## Screening crystals of three elements for a chosen band gap

Target: a band gap of 1.8 eV, with a tolerance of 0.1 eV, from a pool of 10 crystals of three elements. We calculate candidates one by one with SCAN in VASP. The crystal structures were relaxed beforehand with PBEsol, a different method from the one used here. For all candidates the mean atomic mass is known in advance:

| candidate | structure | mean atomic mass (u) |
|---|---|---|
| BaPbCl6 | R-3m | 69.7 |
| Al2AsP | Cm | 40.0 |
| NaScO2 | R-3m | 25.0 |
| Ga4InSb5 | Cm | 100.3 |
| Cd5SeS4 | I-4m2 | 76.9 |
| MnFeCo | Cmmm | 56.6 |
| Y2InN3 | Immm | 55.8 |
| Al2PtRh | P4/mmm | 88.0 |
| In3Au2Sb | R3m | 143.4 |
| NbBO4 | I4_1/amd | 28.0 |

In earlier results for crystals of three elements, the band gap was mostly smaller where the mean atomic mass was higher. This tells us which candidate to try next.

The first candidate is In3Au2Sb, and its band gap comes out as 0.0 eV.

Since that is too low, we choose Al2PtRh, with a lower mean atomic mass of 88.0 u, and obtain 0.0 eV.

Too low, which points to a lower mean atomic mass. Al2AsP, at 40.0 u, gives 1.8 eV.

Al2AsP meets the target with 1.8 eV, after three runs.